## Search for a target maximum zone-centre phonon frequency without LO shift among crystals that contain gallium

The aim is to find, among 9 crystals that contain gallium, one with a maximum zone-centre phonon frequency without LO shift of 340 cm⁻¹ within 20 cm⁻¹. Candidates are calculated one after the other with PET-MAD-S 1.6 in UPET.

The following table gives each candidate with its mean nearest-neighbour distance, taken from earlier calculations.

<table>
<tr><th>candidate</th><th>structure</th><th>mean nearest-neighbour distance (Å)</th></tr>
<tr><td>ScAl2GaN4</td><td>P3m1</td><td>1.9246</td></tr>
<tr><td>Al5GaP6</td><td>P31m</td><td>2.3676</td></tr>
<tr><td>GaInSbN</td><td>R3m</td><td>2.1840</td></tr>
<tr><td>Al2GaSb2As</td><td>Imm2</td><td>2.5389</td></tr>
<tr><td>GaIr2Sb</td><td>P-6m2</td><td>2.6090</td></tr>
<tr><td>Hf3Ga2PC4</td><td>R3m</td><td>2.2609</td></tr>
<tr><td>AlGaIn2Se4</td><td>I-42m</td><td>2.5901</td></tr>
<tr><td>AlGa2Sb2As</td><td>C222_1</td><td>2.5422</td></tr>
<tr><td>Al3Ga2As3N2</td><td>R3m</td><td>2.1526</td></tr>
</table>

Since earlier results for crystals that contain gallium mostly pair a larger mean nearest-neighbour distance with a lower maximum zone-centre phonon frequency without LO shift, the candidates are chosen accordingly.

For the first candidate, ScAl2GaN4, the maximum zone-centre phonon frequency without LO shift comes out as 804 cm⁻¹. Above the target, the search moves to a larger mean nearest-neighbour distance and takes Al2GaSb2As (2.5389 Å). This gives 342 cm⁻¹. With a result inside the tolerance, this is the crystal sought, found after two runs.